The goal is to find, among 15 crystals that contain bismuth, one with an effective electron mass of 0.309 mₑ to within 0.020 mₑ. We compute the effective electron mass candidate by candidate, using r2SCAN+D3(BJ) in VASP 6.6.1. We can write down the band gap for each candidate, since earlier calculations already give it:

```
candidate      structure  band gap (eV)
NbBiC2            P6_3mc           0.55
Bi6Te3Se4S2           Cm           1.18
Bi2BrClO2           P4mm           2.75
BiSbSe3               Cm           0.40
Bi5SbTe4S5            Cm           0.54
Ge3Bi2O9          P6_3/m           3.60
Bi4Sb4Te5SeS6         Pm           0.66
BiSb3Te6              Pm           0.47
Bi3SbTe6              Pm           0.59
BiSCl               Pnma           2.16
BiSb3Te2Se4           Cm           0.65
Bi4S4ICl3             Pm           1.96
Bi2Sb4Te9             Cm           0.42
BiSbTe2Se            R3m           0.35
Bi2O3              Fd-3m           2.95
```

Earlier results for crystals that contain bismuth show that those with a larger band gap mostly have a larger effective electron mass, so we use that to choose.

The first candidate is BiSCl, and it gives 0.664 mₑ. The result exceeds the target, and the search turns to a smaller band gap. The choice is BiSb3Te6, at 0.47 eV, which yields 0.123 mₑ. Taking a straight line through the last two results, the target lands at a band gap near 1.05 eV, so we try Bi6Te3Se4S2, at 1.18 eV, and get 0.167 mₑ. The result lies below the target. The next candidate therefore has a larger band gap, namely Bi4S4ICl3 at 1.96 eV, and gives 0.460 mₑ. So this is where the search ends up after four runs. From the results so far and the rule we used to steer it, the crystal we want should have a band gap between 1.18 eV and 1.96 eV, with 0.309 mₑ as the goal. None of the candidates we haven't tried yet falls inside that range. The closest result was for Bi6Te3Se4S2, at 0.167 mₑ.